The task here is to find the pressure at which the density of KBr (CsCl type) comes to 4.101 g/cm³, within 0.040 g/cm³. We answer it by calculation with PBEsol in VASP. For this question the available settings are 0, 2, 4 and 8 GPa, and the answer must be drawn from among them.

The first run, at 0 GPa, gives 3.240 g/cm³.

The value so far is too low. Since pressure raises the density, the next setting lies on the side that corrects this, and it is 2 GPa. It gives 3.533 g/cm³.

A linear estimate from the last two runs places the target near 5.9 GPa. We take the nearest available setting, 4 GPa, and obtain 3.760 g/cm³.

Drawing a straight line through the last two results, we expect the target at about 7.0 GPa. The closest setting we can use is 8 GPa. It gives 4.112 g/cm³.

With this result inside the tolerance, the search is complete. It took four runs.